**Finding the biaxial strain in the (10-10) plane that gives CdHgS2 (P3m1) the wanted volume per atom**

We looked for the biaxial strain in the (10-10) plane at which the volume per atom of CdHgS2 (P3m1) comes to 25.722 Å³, give or take 0.040 Å³. All runs were done with Stillinger-Weber in LAMMPS 22 Jul 2025. We only have calculations at 0, +0.8, +1.6 and +2.4 %, so those are the settings to choose from.

We start at 0 %, which gives 24.984 Å³. So far the result is too low. We know that stretching a crystal usually gives it more volume, so the search moves to +1.6 %. That run gives 25.485 Å³. The last two points, joined by a straight line, hit the target at about +2.36 %. At +2.4 %, the nearest setting on offer, the result is 25.733 Å³. This is close enough to the target of 25.722 Å³, and the search ends after three runs.